Searching crystals of space group Cmcm for a wanted formation energy

Which of 11 crystals of space group Cmcm has a formation energy of -0.58 eV/atom, within 0.10 eV/atom? We calculate the formation energy for one candidate at a time, with PBE+U in VASP 6.6.1.

This table lists the known mean atomic mass of each candidate.

```
candidate   mean atomic mass (u)
Ba2CaCr2O7                 44.23
Na4VCuO5                   26.04
CrPO4                      24.49
GdW2SiB                   112.77
Ga2InFe3O9                 37.72
Eu2Ga9Ir3                 107.72
GdGa3Ir2                  125.14
Ni2BiPO6                   45.33
KCaVO4                     27.73
SrSmCoO4                   51.56
EuIr3Pb6                  197.18
```

Among crystals of space group Cmcm, a higher mean atomic mass mostly goes with a higher formation energy, according to earlier results. This helps us choose.

Starting with Ga2InFe3O9, we get a formation energy of -1.87 eV/atom. That is too low, so the next crystal should have a higher mean atomic mass: Eu2Ga9Ir3, with 107.72 u. It gives -0.56 eV/atom. This is the crystal we were looking for.